# A target formation energy among crystals that contain indium

This search goes through 11 crystals that contain indium to find a formation energy of -0.919 eV/atom, within 0.100 eV/atom. One candidate is calculated at a time, using r2SCAN in the unnamed plane-wave code.

Earlier calculations give the volume per atom for each candidate, as listed below.

<table>
<tr><th>candidate</th><th>volume per atom (Å³)</th></tr>
<tr><td>In5As3P2 (Imm2)</td><td>27.36</td></tr>
<tr><td>AlIn3B2Sb6 (C222)</td><td>27.84</td></tr>
<tr><td>Ga3In3Sb2As4 (Cm)</td><td>27.65</td></tr>
<tr><td>Al2In3Sb5 (I-4m2)</td><td>32.79</td></tr>
<tr><td>YInO3 (R3c)</td><td>13.60</td></tr>
<tr><td>InAu6Sn (P-6m2)</td><td>18.92</td></tr>
<tr><td>Al3In2N5 (R-3m)</td><td>9.98</td></tr>
<tr><td>NbInO4 (Cmmm)</td><td>12.36</td></tr>
<tr><td>MgIn4HgS8 (F-43m)</td><td>22.96</td></tr>
<tr><td>GaIn2Sb3 (I-4m2)</td><td>33.04</td></tr>
<tr><td>AlGa4InAs6 (Cm)</td><td>23.66</td></tr>
</table>

The search relies on a trend seen in earlier results for crystals that contain indium. Those with a larger volume per atom mostly have a higher formation energy.

For a start, YInO3 is taken. Its formation energy is -2.822 eV/atom. That is too low, so the next candidate has a larger volume per atom: AlIn3B2Sb6, with 27.84 Å³. It gives 0.119 eV/atom. A straight line through the last two results puts the target at a volume per atom of about 22.81 Å³. Of the remaining candidates, MgIn4HgS8 comes nearest, with 22.96 Å³, and gives -0.865 eV/atom. This is the crystal the search was aiming for.